Calculations with PET-OMat-S, carried out in UPET 0.3.1, were used to determine the biaxial strain in the (001) plane at which the density of Cr2AgTe4 (spinel) equals 6.295 g/cm³ within 0.004 g/cm³. The search is restricted to the computed settings, namely -1, -0.5, 0, +0.5 and +1 %.

At 0 %, the initial calculation yields 6.305 g/cm³. As stretching a crystal usually lowers its density, and the value obtained so far was too high, the search continued with +1 %. The result was 6.256 g/cm³. Between 0 % and +1 % the result passes the target. The intermediate setting +0.5 % is therefore tried, giving 6.284 g/cm³. Between the adjacent settings 0 % and +0.5 % the result passes 6.295 g/cm³, but neither setting gives a value within the tolerance. The best available is 0 %, which gives 6.305 g/cm³. Interpolating linearly between the two suggests that the target would be reached near +0.24 %.